# Search among indium-doped crystals for a chosen change in volume per atom

PBE calculations in VASP 6.6.1 are used to find, among 14 indium-doped crystals, one with a change in volume per atom of 4.1 %. A result within 0.1 % counts as a match. Candidates are calculated one by one. Earlier calculations give the distance to the site's neighbours of each candidate. They are listed below.

```
candidate	crystal structure	defect	mean distance to neighbours (Å)
CdHgTeSe	R3m	In-doped, cell of 28 atoms	2.7938
PtBi2	P31m	In-doped, cell of 27 atoms	2.7896
Si2GeO6	C2	In-doped, cell of 36 atoms	2.0291
Mg3ZnO4	C2/m	In-doped, cell of 32 atoms	2.2556
SiC	wurtzite	In-doped, cell of 36 atoms	2.1516
MgAl	R-3m	In-doped, cell of 32 atoms	3.1086
PdPtS2	Pmm2	In-doped, cell of 24 atoms	2.6202
MgGa2O4	spinel	In-doped, cell of 28 atoms	2.1673
AlGa3Sb4	P-43m	In-doped, cell of 32 atoms	2.8305
ZnGeSb2	P-4m2	In-doped, cell of 32 atoms	3.0855
HfNiSn	half-Heusler	In-doped, cell of 24 atoms	2.6722
MgFeB4	P6/mmm	In-doped, cell of 24 atoms	2.5716
IrRu	R-3m	In-doped, cell of 32 atoms	2.7906
CoSi	P2_13	In-doped, cell of 32 atoms	2.6541
```

For indium-doped crystals, the change in volume per atom mostly falls as the distance to the site's neighbours rises. Earlier results show this. The choice of the next candidate follows it.

In-doped PdPtS2 is calculated first. It gives 3.1 %.

The value falls short. Moving to a smaller distance to the site's neighbours, the next candidate is In-doped Mg3ZnO4 (2.2556 Å). It gives 4.1 %.

This crystal is the one sought. The search ends.